Among 13 films that contain palladium, one with a maximum atomic spin moment of 1.90 μB is sought. The tolerance is 0.10 μB. Candidates are calculated one after the other with PBE in the unnamed code. For each candidate, the density of states near the Fermi level is known from previous calculations. The table collects these values.

| candidate | crystal structure | film | DOS within 0.2 eV of the Fermi level (states/eV per atom) |
|---|---|---|---|
| Fe3CoNiPd(010) | Amm2 | 3.7 Å | 1.05 |
| Ni2Pd(11-20) | P-3m1 | 6.6 Å | 1.78 |
| Co3PdIr3Si3Ge2(100) | – | 14 Å, Pd at the surface | 0.57 |
| Fe3CoPd(0001) | – | 8 Å, Pd at the surface | 0.98 |
| CoNi2Pd(010) | C2/m | 7.8 Å | 1.37 |
| MnCo2Pd(110) | P4mm | 5.8 Å | 0.97 |
| Co3Ag2Pd(11-20) | – | 8 Å, Pd at the surface | 1.17 |
| MnZnPd4(010) | P2_1/m | 4.1 Å | 0.44 |
| Ni2PdPt(110) | Pmmm | 6.5 Å | 1.65 |
| Fe6CoPd(010) | – | 8 Å, Pd at the surface | 0.93 |
| Ni4Pd(10-11) | R-3m | 4.5 Å | 1.86 |
| CuPdRh(0001) | – | 14 Å, Cu at the surface | 1.54 |
| PdPtRh(0001) | – | 14 Å, Pt at the surface | 2.01 |

Earlier results for films that contain palladium show a trend. Those with a higher density of states near the Fermi level mostly have a smaller maximum atomic spin moment. This guides the choice. The rule applies only to films that contain palladium.

1. The opening candidate is MnCo2Pd(110), with a result of 3.92 μB.
2. This lies above the target. The search moves to a higher density of states near the Fermi level. The candidate is Ni2Pd(11-20) (1.78 states/eV per atom), and it gives 0.85 μB.
3. The last two results suggest, on a straight line, a density of states near the Fermi level of about 1.50 states/eV per atom. The nearest candidate still open is CuPdRh(0001) (1.54 states/eV per atom). Its result is 0.47 μB.
4. For CuPdRh(0001), the value went the wrong way. The rule of thumb failed here. The density of states near the Fermi level alone does not decide. The search continues. Since the value was too low, the next candidate needed a lower density of states near the Fermi level. We took Fe3CoPd(0001) (0.98 states/eV per atom), which gave 2.88 μB.
5. A linear estimate from the last two results points to a density of states near the Fermi level near 1.21 states/eV per atom. The closest candidate left is Co3Ag2Pd(11-20), with 1.17 states/eV per atom. Its result is 1.96 μB.

Co3Ag2Pd(11-20) reaches the target of 1.90 μB with 1.96 μB. That took five runs.